### Locating a crystal of a given mean nearest-neighbour distance among crystals of three elements

Among 12 crystals of three elements, we look for a mean nearest-neighbour distance of 1.80 Å, within 0.04 Å, and run rev-vdW-DF2 in Quantum ESPRESSO 7.5 on one candidate at a time.

The following table lists the mean atomic mass, known beforehand for every candidate.

```
candidate  structure  mean atomic mass (u)
Ge3Te2Se        P3m1                  92.0
HfPdTe4        P-3m1                 132.6
ScBN2           P3m1                  20.9
NbW3S8         P-6m2                  75.1
MoTeSe          C2/m                 100.8
ScSbSe3          R3m                  80.7
Al2PBr         P-6m2                  41.2
In2Ge2O5       P-3m1                  50.5
ZrMo3S8        P-6m2                  53.0
GeSiC2          Amm2                  31.2
ZnC2S4        P2_1/c                  31.1
Mo3TeSe5          Cm                  90.0
```

The search draws on earlier results for crystals of three elements, in which the mean nearest-neighbour distance is mostly larger where the mean atomic mass is higher.

1. For NbW3S8, the first candidate, we obtain a mean nearest-neighbour distance of 2.43 Å.
2. Since the value lies above the target, we choose a lower mean atomic mass and calculate ScBN2 (20.9 u), which gives 1.82 Å.

The search therefore ends with this crystal after two runs.